Which of 14 crystals that contain carbon has a maximum zone-centre phonon frequency without LO shift of 968.0 cm⁻¹, within 20.0 cm⁻¹? We calculate maximum zone-centre phonon frequency without LO shift for one candidate at a time, at the PBEsol level with VASP. Known values of mean atomic mass for all candidates are given in the following table.

\begin{tabular}{lrr}
\hline
candidate & structure & mean atomic mass (u) \\
\hline
Si2SnC & Pmm2 & 46.7 \\
AlNi3C & Pm-3m & 43.0 \\
TiVC2 & P4/mmm & 30.7 \\
NaCNO & R3m & 16.3 \\
ZrWC2 & P-6m2 & 74.8 \\
ZrRu3C & Pm-3m & 81.3 \\
SnC2O6 & C2 & 26.5 \\
Hf2NbCN2 & P3m1 & 81.7 \\
Ti2NbW3C6 & C2/m & 67.7 \\
Ge5C3 & P-43m & 49.9 \\
NbV3C4 & Pm-3m & 36.7 \\
Sc3InC & Pm-3m & 52.3 \\
Hf3C2N & P-3m1 & 95.6 \\
AlWCN & P3m1 & 59.2 \\
\hline
\end{tabular}

The choice of candidates relies on a trend from earlier results for crystals that contain carbon: a higher mean atomic mass mostly goes with a lower maximum zone-centre phonon frequency without LO shift.

Starting with Ge5C3 yields 599.3 cm⁻¹. A lower mean atomic mass is needed, and TiVC2 (30.7 u) is calculated next, returning 696.7 cm⁻¹. Next is NaCNO, whose mean atomic mass of 16.3 u is lower. Its result is 2267.5 cm⁻¹. From a straight line through the two latest points, the target lies near a mean atomic mass of 28.2 u. We calculate SnC2O6, at 26.5 u, and obtain 1124.2 cm⁻¹. The search concluded without a match. Based on the results obtained and the rule guiding the selection, the desired crystal should have a mean atomic mass between 26.5 u and 30.7 u, yet none of the remaining untried candidates falls within this range. The closest computed value, 1124.2 cm⁻¹, was found for SnC2O6.